Target: an effective hole mass of 0.90 mₑ, within 0.03 mₑ. Candidates: 10 crystals that contain boron. Method: LDA in CP2K, one candidate per run. The table lists the band gap of each candidate, taken from earlier calculations.

\begin{tabular}{lrr}
\hline
candidate & structure & band gap (eV) \\
\hline
BN & R3m & 4.018 \\
BAs & zinc blende & 1.201 \\
B3Sb2As & Imm2 & 0.746 \\
GaBSbP & P3m1 & 0.609 \\
B4SbAs2P & P-42m & 0.925 \\
Al3BN4 & Cm & 4.213 \\
GaAg2BSe2S2 & C2 & 1.097 \\
Al2InB3N6 & P31m & 3.209 \\
MgZrB2O6 & R-3 & 4.338 \\
Al2In2BN5 & R3m & 0.938 \\
\hline
\end{tabular}

Among crystals that contain boron, those with a larger band gap mostly have a larger effective hole mass, according to earlier results. The search uses this trend. The search begins with MgZrB2O6, which gives 1.97 mₑ. Since the value is too high, we try GaAg2BSe2S2. Its band gap of 1.097 eV is smaller. The result is 0.66 mₑ. Since the value is too low, we try BAs. Its band gap of 1.201 eV is larger. The result is 0.24 mₑ. The value for BAs moved away from the target. Thus band gap is not the only factor. We go on. Since the value is too low, we try Al2InB3N6. Its band gap of 3.209 eV is larger. The result is 0.91 mₑ. This crystal is the one sought, and the search stops.